The pressure required for a chosen mean nearest-neighbour distance in PbSe (CsCl type)

The problem is to find the pressure at which the mean nearest-neighbour distance of PbSe (CsCl type) reaches 3.162 Å, within 0.005 Å. Calculations with r2SCAN in GPAW are used to answer it. Only the settings 0, 2, 4 and 6 GPa may be used for runs. Intermediate values are not accessible.

At 0 GPa, the initial run gives 3.256 Å. We know from physics that pressure usually brings the atoms closer together. With the present value too high, the appropriate next setting is 2 GPa, and the calculation there gives 3.219 Å. Drawing a straight line through the two most recent points, we expect the target at roughly 5.1 GPa. The closest setting we can use is 6 GPa. It gives 3.159 Å. This lies within the tolerance of the target, and the search ends here after three runs.